**The share of Ge replaced by Sn at which Mg2Ge (antifluorite) reaches a given entropy at 298 K**

At what share of Ge replaced by Sn does the entropy at 298 K of Mg2Ge (antifluorite) come to 35.94 J/(K·mol of atoms), within 0.30 J/(K·mol of atoms)? This is answered by calculations with PET-OMAD-S, carried out in UPET 0.3.1. The data set contains runs for 0, 25, 50, 75 and 100 %, and for no other settings.

A first run is made at 25 %. It gives 32.00 J/(K·mol of atoms).

The result lies below the target. To learn which way to go, a second run is made at 75 %, giving 34.49 J/(K·mol of atoms).

The result came closer to the target but did not reach it, so the search continues to 100 %. There the result is 36.07 J/(K·mol of atoms).

This is within the tolerance, and the search ends after three runs.

All runs from this section appear in the table that follows, listed in the order they were made.

```
share replaced (%)	entropy at 298 K (J/(K·mol of atoms))
25	32.00
75	34.49
100	36.07
```